Using LDA (VWN) in FLEUR MaX-R8.1, candidates from 17 crystals that contain molybdenum are calculated one after another to find a minimum direct gap of 0.888 eV, within 0.030 eV. The crystal structures had been relaxed with rev-vdW-DF2 before these calculations. Already known for all candidates, the mean atomic mass is listed below.

| candidate | mean atomic mass (u) |
|---|---|
| MoTeSe (P6_3mc) | 100.84 |
| WMoSe4 (P-3m1) | 99.28 |
| WMoSe3S (P3m1) | 91.46 |
| WMoSe4 (P-6m2) | 99.28 |
| Mo2Te3Se (P3m1) | 108.95 |
| WMoTe3Se (P-3m1) | 123.59 |
| WMo3Se7S (P3m1) | 88.05 |
| WMoTe4 (Pmma) | 131.70 |
| W3MoTe8 (P-6m2) | 139.02 |
| MoS2 (P6_3/mmc) | 53.36 |
| Mo4Te5SeS2 (Pm) | 97.07 |
| Mo4Te7Se (P3m1) | 113.00 |
| MoS2 (R3m) | 53.36 |
| Mo2Se3S (P3m1) | 76.81 |
| WMoTeSe3 (P3m1) | 107.38 |
| Mo2TeSeS2 (P3m1) | 77.10 |
| MoSe2 (R3m) | 84.63 |

In earlier results for crystals that contain molybdenum, the minimum direct gap is mostly smaller where the mean atomic mass is higher. This is used to choose the next candidate.

First in line is Mo2TeSeS2, whose minimum direct gap is 1.196 eV. Since the result is above the target, the next candidate has a higher mean atomic mass. The choice is MoTeSe (100.84 u), which gives 1.230 eV. The result for MoTeSe moved away from the target, against the rule of thumb, so the mean atomic mass is not all that counts. The search continues. With the result too high, WMoTe3Se is chosen for its higher mean atomic mass of 123.59 u. It yields 0.901 eV. Here the search stops, since this crystal meets the target within the tolerance.